At which share of Cd replaced by Zn does Cd4Te2SeS (Pmm2) have a lattice parameter a of 4.4030 Å, within 0.0200 Å? Calculations with PBE in CP2K 2026.2 provide the answer. We cannot choose the setting freely, because runs are possible only at 0, 25, 50, 75 and 100 %.

We start at 50 % and obtain 4.2916 Å. The result is too low, but from one point we cannot yet see the direction. A second run at 75 % gives 4.2801 Å. The direction was wrong, and we switch to 0 %, on the other side. There the value is 4.5097 Å. A linear estimate based on the last two runs places the target at roughly 35 %. At 25 %, the closest setting we can use, the result is 4.4067 Å. This agrees with the target within the tolerance, which concludes the search.